## Steering the minimum direct gap of Ga4SeS3 (P3m1) with the biaxial strain in the (0001) plane

Which biaxial strain in the (0001) plane puts the minimum direct gap of Ga4SeS3 (P3m1) at 1.15 eV, allowing 0.02 eV either way? Runs with PBEsol+D3 in GPAW 26.7.0 provide the answer. The calculations could be run only at 0, +0.5, +1 and +1.5 %.

We start at +1 %. The result is 1.10 eV. So far the value is too low. To learn which way to move, we also run at +1.5 %. That gives 0.98 eV. The step took the value further from the target. So we try +0.5 %, on the opposite side. There the value is 1.22 eV. No setting hits the target. The results for +0.5 % and +1 %, two neighbouring settings, bracket 1.15 eV. Both miss by more than the tolerance. The nearest is +1 %, which gives 1.10 eV. Drawing a straight line between the two results puts the target at roughly +0.79 %.

The runs are gathered in the table that follows. Their order matches the order in which they were made.

```
strain (%)  minimum direct gap (eV)
1                              1.10
1.5                            0.98
0.5                            1.22
```